PBE+D3(BJ) calculations in VASP are used to identify, among 11 sheets that contain tin, a crystal whose minimum direct gap equals 0.91 eV within 0.10 eV. One candidate is calculated at a time.

Below, the candidates are given with the mean nearest-neighbour distance known from earlier calculations.

```
candidate                   form  mean nearest-neighbour distance (Å)
GeSnSb4Te8          single layer                                 2.97
SnO2          parallel, O over O                                 2.12
TiSn2Se2S4          single layer                                 2.53
ZnSnSe2     parallel, Se over Zn                                 2.57
ZnSnO2              single layer                                 2.07
Pt2Sn2SeS7              2 layers                                 2.46
Sn2Se3S                 3 layers                                 2.66
ZnSn7O8                 2 layers                                 2.17
TiSn3Se8                2 layers                                 2.63
TiSnF8              single layer                                 1.89
HgSnSe2                 4 layers                                 2.65
```

In previous results for sheets that contain tin, the mean nearest-neighbour distance and the minimum direct gap tend to move in opposite directions, so a larger mean nearest-neighbour distance is taken to indicate a smaller minimum direct gap when candidates are selected.

For Pt2Sn2SeS7, chosen as the starting candidate, the minimum direct gap is found to be 1.35 eV. The result lies above the target, and the next candidate is therefore ZnSnSe2, whose mean nearest-neighbour distance is larger at 2.57 Å. A value of 0.89 eV is obtained. This result is within the tolerance, so this crystal was identified as the one sought.